**Finding the biaxial strain in the (001) plane at which FeNi3 (Pmmn) reaches a target density of states near the Fermi level**

In this exercise, we look for the biaxial strain in the (001) plane at which FeNi3 (Pmmn) has a density of states near the Fermi level of 0.975 states/eV per atom, to within 0.004 states/eV per atom. The calculations use PBE in FLEUR. Keep in mind that runs exist for 0, +1, +2 and +3 % only.

Our first run is at 0 %. The result is 0.892 states/eV per atom. With +1 %, the next run gives 0.921 states/eV per atom. This is the only direction left, because the first run used the last setting at one end of the range and its value was too low. Drawing a straight line through the last two results, we expect the target at about +2.9 %. We run at the closest available setting, +3 %, and get 0.976 states/eV per atom. The result is within the tolerance, and the search is finished after three runs.